We look for the biaxial strain in the (0001) plane that gives MgTe (wurtzite) a band gap of 2.481 eV, within 0.010 eV, using PBEsol calculations in SIESTA. You may choose from -1, 0, +1 and +2 %, and no other settings are possible.

Starting at 0 %, the result is 2.452 eV. The value is too low. One run alone does not tell the direction, so we try +1 % next and get 2.328 eV. The last step went the wrong way, so the next run is at -1 %, on the other side. It gives 2.477 eV. Since this is within the tolerance, no further runs are needed. In total the search took three runs.